Calculations with MACE-MPA-0+D3(BJ) in MACE are used to search 10 crystals of two elements for a Young's modulus of 264 GPa, within 9 GPa. One candidate is calculated at a time. The table below lists the mean nearest-neighbour distance of each candidate, as known from earlier calculations.

```
candidate	mean nearest-neighbour distance (Å)
Ga2Se5 (C2/m)	2.4367
AlSe (R3m)	2.4417
BP (wurtzite)	1.9499
SiO2 (R32)	1.6263
InSb (wurtzite)	2.8216
InN (wurtzite)	2.1717
InAs (wurtzite)	2.6524
InP (wurtzite)	2.5603
AlN (wurtzite)	1.8896
CdSe (zinc blende)	2.6588
```

Within crystals of two elements, earlier results show a lower Young's modulus for most of those with a larger mean nearest-neighbour distance. This serves as a guide in choosing among the candidates.

The first candidate is InSb, whose Young's modulus comes out as 47 GPa. To raise the result, the next crystal has a smaller mean nearest-neighbour distance: AlN, at 1.8896 Å. Its calculation gives 269 GPa. This is the crystal that was sought, and the search ends.